Selecting a crystal with a set effective hole mass from crystals that contain germanium

Which of 11 crystals that contain germanium has an effective hole mass of 0.416 mₑ, within 0.050 mₑ? Candidates are calculated one at a time with AM05 in VASP.

Each candidate's band gap, as obtained in earlier calculations, is given here.

```
candidate	band gap (eV)
K2BaGeO4 (I-4)	2.944
Si5Ge6Sn (C2)	0.456
Si2GeSnO8 (Imm2)	2.542
ZrPdGe (half-Heusler)	0.690
Si3Ge (P3m1)	0.324
Si5Ge (Pmma)	0.488
Ge3SnTe4 (Cm)	0.329
Si10GeSn (Cm)	0.383
TiPdGe (half-Heusler)	0.706
Hf4PdPt3Ge4 (P-43m)	0.929
HfPdGe (half-Heusler)	0.610
```

Among crystals that contain germanium, earlier results show that a larger band gap mostly goes with a larger effective hole mass. This guides the choice of candidates.

Si5Ge comes first and gives 0.199 mₑ.

Next, with a larger band gap: ZrPdGe (0.690 eV), giving 0.522 mₑ.

The linear estimate from the last two results is a band gap of about 0.624 eV. The closest candidate left is HfPdGe, at 0.610 eV, which gives 0.449 mₑ.

With this crystal the target 0.416 mₑ is met, and the search ends after three runs.